### Finding a crystal with a given ionisation energy among films with (100) faces that contain oxygen

Which of 10 films with (100) faces that contain oxygen has an ionisation energy of 2.041 eV, within 0.100 eV? We calculate the ionisation energy with r2SCAN in VASP, one candidate at a time. The table below lists the mean nearest-neighbour distance for each candidate, taken from earlier calculations.

| candidate | crystal structure | film | mean nearest-neighbour distance (Å) |
|---|---|---|---|
| CO2(100) | P4_12_12 | 4.0 Å | 1.2426 |
| NaSbO3(100) | Pnma | 5.5 Å | 1.9950 |
| HfO2(100) | I4_1/amd | 4.0 Å | 1.9639 |
| RbO(100) | Immm | 4.2 Å | 2.0898 |
| In2O3(100) | C2/m | 17.4 Å | 2.0896 |
| HfSnO4(100) | P2_1/m | 11.3 Å | 1.9855 |
| YOF(100) | P4/nmm | 5.7 Å | 2.2377 |
| ZrGeO4(100) | Cmmm | 6.5 Å | 1.8852 |
| GeSnO4(100) | P-42_1m | 9.2 Å | 1.8918 |
| Sr2TiSnO6(100) | P4/mbm | 5.7 Å | 2.0180 |

We pick candidates with one trend in mind. In earlier results for films with (100) faces that contain oxygen, a larger mean nearest-neighbour distance mostly came with a lower ionisation energy.

The first candidate is NaSbO3(100), and its ionisation energy comes out as 6.354 eV. Since we are above the target, we move to a larger mean nearest-neighbour distance and try RbO(100), with a mean nearest-neighbour distance of 2.0898 Å. This gives 1.976 eV. This is within the tolerance, so this crystal is the one we were looking for.